Matching a wanted transverse speed of sound within crystals of space group Imm2

The task is to find, among 9 crystals of space group Imm2, a crystal whose transverse speed of sound is 1.990 km/s within 0.060 km/s. Calculations with MACE-MPA-0+D3(BJ) in MACE 0.3.16 treat one candidate after another. For every candidate, the mean atomic mass is known in advance:

```
candidate   mean atomic mass (u)
Ga2BP3                        41
Al2B3PN4                      17
Mg3Zn4O7                      32
Mg2ZnBe2O5                    21
Ga2InN3                       49
Al2GaB2As5                    52
Mg4Zn3O7                      29
HfTi2SnO8                     43
GaIn4SbAs4                    95
```

Earlier results for crystals of space group Imm2 show that those with a higher mean atomic mass mostly have a lower transverse speed of sound. This guides the choice among the candidates. We begin with Al2GaB2As5. Its transverse speed of sound comes out as 2.915 km/s. Since the value exceeds the target, GaIn4SbAs4 follows, with a higher mean atomic mass of 95 u. It yields 1.970 km/s. That settles the search: this crystal is the one wanted.